Finding the strain along [001] under uniaxial stress that gives Cu2IN (C2) a desired Fermi velocity

To find out which strain along [001] under uniaxial stress gives Cu2IN (C2) a Fermi velocity of 3.20 ×10⁵ m/s, within 0.01 ×10⁵ m/s, we carry out a series of PBEsol calculations in VASP. Calculations are available only at the following settings: -3, -2, -1 and 0 %.

The first run, at 0 %, gives 3.39 ×10⁵ m/s.
Starting at the limit of the range, the first run gave too high a value. The remaining settings all lie on one side of it. Of these, -1 % comes next. Its run gives 3.37 ×10⁵ m/s.
Since the last step helped but fell short, we take a further step to -2 %, which gives 3.31 ×10⁵ m/s.
The last two runs, joined by a straight line, suggest about -3.8 %. We therefore try -3 %, the nearest available setting, which gives 3.20 ×10⁵ m/s.
This is close enough to 3.20 ×10⁵ m/s to end the search, which took four runs in total.